Search across 9 crystals of space group C2/m. Target band gap: 3.3 eV ± 0.1 eV. Each candidate is run with PBEsol in CP2K. The crystal structures used here had been relaxed with r2SCAN. Known mean atomic mass for each candidate:

```
candidate    mean atomic mass (u)
Na2TaO3                      45.8
Ti2W5                       145.0
Ag2Pd3Sn                    109.0
Mg3SnPb2Se6                  90.0
SiGe3O8                      31.2
TaNb2N3                      68.1
Y2Si2O7                      31.5
Ta6Nb                       168.4
Ti2WMoC4                     52.9
```

Earlier results for crystals of space group C2/m show that a higher mean atomic mass mostly comes with a smaller band gap. This guides the choice of candidate.

Run 1, Y2Si2O7: 4.7 eV. This is too high, so a crystal with a higher mean atomic mass comes next: TaNb2N3, whose mean atomic mass is 68.1 u. It gives 0.0 eV. Straight-line estimate for mean atomic mass: 42.4 u. Of the remaining crystals, Na2TaO3 (45.8 u) comes closest. Result 0.7 eV. Search closed without a match. From the results so far and the selection rule, the wanted crystal should have a mean atomic mass between 31.5 u and 45.8 u, but none of the untried candidates falls in that range. Closest result: 4.7 eV for Y2Si2O7.